Which of these 16 films with (110) faces reaches a surface energy of 2.83 J/m², to within 0.10 J/m²? Candidates were calculated one by one, PBE in VASP. For reference, here is the mean nearest-neighbour distance of every candidate, taken from earlier calculations:

```
candidate     crystal structure    film  mean nearest-neighbour distance (Å)
CoNiSi2(110)               Pmm2   4.4 Å                               2.3052
ZnTe(110)           zinc blende  10.9 Å                               2.6367
ScCu(110)             CsCl type  18.5 Å                               2.7429
NiRu(110)                P4/mmm  12.8 Å                               2.5438
TiTa(110)             CsCl type   6.9 Å                               2.7402
VCoSi(110)         half-Heusler   9.6 Å                               2.2852
Ti2RuRe(110)            Heusler   4.4 Å                               2.5424
SmCd(110)             CsCl type   5.5 Å                               3.2799
InP(110)            zinc blende   8.3 Å                               2.5533
AlW2Si3(110)               P4mm   4.6 Å                               2.5613
LaB6(110)                 Pm-3m  11.8 Å                               1.8662
TaTe4(110)               P4/mcc   9.4 Å                               2.8638
InNi2Sn(110)            Heusler   9.0 Å                               2.6745
Na2S(110)          antifluorite   9.3 Å                               2.7731
GaAs(110)           zinc blende   8.2 Å                               2.4704
MgPd(110)             CsCl type   4.5 Å                               2.7082
```

The choice is guided by earlier results for films with (110) faces, where a larger mean nearest-neighbour distance mostly came with a lower surface energy.

First candidate: InP(110), with a surface energy of 0.57 J/m². The result is too low. LaB6(110), whose mean nearest-neighbour distance is 1.8662 Å and so smaller, gives 2.77 J/m². That is close enough to 2.83 J/m² to be within the tolerance, so this crystal is the one sought.